To find which of 11 crystals that contain molybdenum reaches a maximum zone-centre phonon frequency without LO shift of 543.3 cm⁻¹ within 20.0 cm⁻¹, candidates are calculated in turn with PET-OMat-S in UPET. Previous calculations supply the volume per atom of all candidates, as shown in the table below.

| candidate | structure | volume per atom (Å³) |
|---|---|---|
| Ta3Mo3C4 | P3m1 | 12.3 |
| W3MoSi8 | C2/m | 13.7 |
| NiMo | P4/nmm | 13.4 |
| RuMoN2 | R-3m | 9.8 |
| Mo6PbSe4S4 | P-1 | 20.6 |
| NbAl10Mo | R-3 | 15.8 |
| WMoGe | P3m1 | 16.0 |
| ZrCrMo4N6 | P3m1 | 10.2 |
| HfNb3Mo2C3 | P3m1 | 14.0 |
| Ta2InMo | Heusler | 18.2 |
| ZrNb2MoN4 | P2/m | 11.2 |

Earlier results for crystals that contain molybdenum show that those with a larger volume per atom mostly have a lower maximum zone-centre phonon frequency without LO shift. This trend guides the choice of the next candidate. Starting with WMoGe, we obtain 231.1 cm⁻¹. The value is below the target. The next candidate therefore has a smaller volume per atom: ZrCrMo4N6, at 10.2 Å³, gives 579.8 cm⁻¹. Joining the last two results with a straight line points to a volume per atom of about 10.8 Å³. Among those still untried, ZrNb2MoN4 (11.2 Å³) is nearest, and its result is 532.8 cm⁻¹. This crystal meets the requirement, and the search is complete after three runs.